### Search over pressure for a target maximum zone-centre phonon frequency without LO shift in BN (wurtzite)

For BN (wurtzite), the pressure was sought at which the maximum zone-centre phonon frequency without LO shift equals 1137 cm⁻¹ to within 1 cm⁻¹, using VASP 6.6.1 with LDA. No settings other than 0, 2, 4 and 8 GPa are accessible in the calculations.

The first run, at 0 GPa, gave 1133 cm⁻¹.

A value that was too low was obtained with the first run, which used an extreme setting. Settings on one side only are left to be tried. 2 GPa was run next and yielded 1137 cm⁻¹. The target of 1137 cm⁻¹ is thereby met within the tolerance, and the search was stopped.